The change in volume per atom of molybdenum-doped crystals that contain ruthenium and the search for a target value

The aim is to find, among 8 molybdenum-doped crystals that contain ruthenium, a crystal whose change in volume per atom is 0.497 % within 0.040 %. Each candidate is calculated in turn with MACE-MPA-0 in MACE 0.3.16.

Earlier calculations supply the distance to the site's neighbours for all candidates, which are listed here.

| candidate | crystal structure | defect | mean distance to neighbours (Å) |
|---|---|---|---|
| Ti4NbRu5 | P4/m | Mo-doped, cell of 30 atoms | 2.7021 |
| TaRu3 | Cu3Au type | Mo-doped, cell of 32 atoms | 2.7311 |
| CoRu2Sn | Heusler | Mo-doped, cell of 32 atoms | 2.6557 |
| TaAlRu2 | P4/mmm | Mo-doped, cell of 32 atoms | 2.6926 |
| Ru3Re | P6_3/mmc | Mo-doped, cell of 24 atoms | 2.7279 |
| Nb3Ru | P4/mmm | Mo-doped, cell of 32 atoms | 2.7734 |
| VFeRu2 | Heusler | Mo-doped, cell of 32 atoms | 2.6420 |
| AlRu | CsCl type | Mo-doped, cell of 32 atoms | 2.5958 |

Earlier results for molybdenum-doped crystals that contain ruthenium link distance to the site's neighbours and change in volume per atom: where the distance to the site's neighbours is larger, the change in volume per atom is mostly smaller. This rule guides the search. Calculated first, Mo-doped Nb3Ru gives a change in volume per atom of -0.407 %. The value falls short, so the next candidate has a smaller distance to the site's neighbours: Mo-doped CoRu2Sn (2.6557 Å), giving 0.293 %. Linear estimate from the last two results: a distance to the site's neighbours of about 2.6214 Å. The closest remaining candidate is Mo-doped VFeRu2, at 2.6420 Å, giving 0.660 %. Going by the results so far and the rule that guided the search, the wanted crystal should have a distance to the site's neighbours between 2.6420 Å and 2.6557 Å. None of the untried candidates lies in that range, so the search ends here. The closest result came from Mo-doped VFeRu2, with 0.660 %.